# Selecting from crystals that contain antimony by volume per atom

The aim was to find, among 10 crystals that contain antimony, a crystal with a volume per atom of 16.3 Å³ within 0.6 Å³. Calculations used rev-vdW-DF2 in VASP, one candidate after another.

Below, the candidates are listed with their known mean atomic mass.

| candidate | structure | mean atomic mass (u) |
|---|---|---|
| Ge2BiSb3Se8 | R3m | 97 |
| Ti2SbP2 | P6_3/mmc | 56 |
| B8SbN7 | Fmm2 | 19 |
| GeSnSb4Te8 | R-3m | 121 |
| Bi2Sb2TeSe3S2 | Cm | 109 |
| ScSbTeSe2 | P2/m | 90 |
| Bi3SbTeSe3S2 | Cm | 118 |
| CrSb2F12 | P-1 | 35 |
| Ge2SbAsTe5 | P3m1 | 109 |
| GaSb3Te2Se2S2 | Cm | 91 |

Among crystals that contain antimony, a higher mean atomic mass mostly goes with a larger volume per atom, according to earlier results. This trend guided the search. The first candidate is ScSbTeSe2. Its volume per atom is 27.6 Å³. To lower the result, we chose CrSb2F12, whose mean atomic mass is lower (35 u). This gives 13.5 Å³. A straight line through the last two results puts the target at a mean atomic mass of about 46 u. Of the remaining candidates, Ti2SbP2 comes nearest (56 u). It gives 19.6 Å³. The search ends here with no result. The mean atomic mass sought lies between 35 u and 56 u, as follows from the computed values and the search rule. None of the uncomputed candidates falls in this window. The closest result remains that of CrSb2F12, at 13.5 Å³, against a target of 16.3 Å³.